The aim was to find the biaxial strain in the (001) plane at which the band gap of WMo3O12 (Pm) reached 1.17 eV, within 0.01 eV. Calculations with rev-vdW-DF2 in VASP were used. Runs were possible only at -1.5, -1, -0.5 and 0 %.

At 0 %, the first run gave 1.34 eV. The search opened at an extreme setting. The value there exceeded the target, so the next run moved inward to -0.5 %, which yielded 1.26 eV. A linear estimate from the last two runs put the target near -1.06 %. The run at -1 %, the closest setting available, gave 1.17 eV. This was within the tolerance, and the search for 1.17 eV ended after three runs.